For SiGe2 (C2/m), the pressure was varied to bring the mean nearest-neighbour distance to 2.408 Å, within 0.004 Å. Each run was a PBE calculation in VASP. Runs were possible only at the settings 0, 2, 4 and 8 GPa, so the calculations were limited to these values.

The first setting tried was 4 GPa, and the result was 2.367 Å. At this point the value was too low. From physics, pressure usually brings the atoms closer together. Following this, 2 GPa was run next and gave 2.386 Å. A linear estimate from the last two runs put the target at about −0.3 GPa. The closest setting available was 0 GPa, and the run there gave 2.407 Å. This met the target of 2.408 Å within the tolerance, so the search was complete.